# Selecting from crystals of space group P2_13 by density of states near the Fermi level

One candidate at a time, the density of states near the Fermi level is calculated with PBE in FLEUR until one of 10 crystals of space group P2_13 gives 0.195 states/eV per atom within 0.020 states/eV per atom. Structures: relaxed with PBEsol before these calculations. The table gives the known mean atomic mass of each candidate.

| candidate | mean atomic mass (u) |
|---|---|
| CrSi | 40 |
| AlPt | 111 |
| PtSi | 112 |
| GaPt | 132 |
| PdSi | 67 |
| MgPt | 110 |
| AlPd | 67 |
| MnGe | 64 |
| BeAu | 103 |
| NiSi | 43 |

The choice of candidate relies on earlier results for crystals of space group P2_13, in which a higher mean atomic mass mostly came with a lower density of states near the Fermi level.

1. Starting with BeAu, the density of states near the Fermi level comes out as 0.233 states/eV per atom.
2. A higher mean atomic mass should lower the result. Candidate MgPt (110 u) gives 0.378 states/eV per atom.
3. MgPt does not follow the rule of thumb: its result is further from the target. Other factors besides the mean atomic mass play a part. Since the value is above the target, GaPt follows, with its higher mean atomic mass of 132 u. It gives 0.207 states/eV per atom.

That matches the target within tolerance. The search ends with this crystal.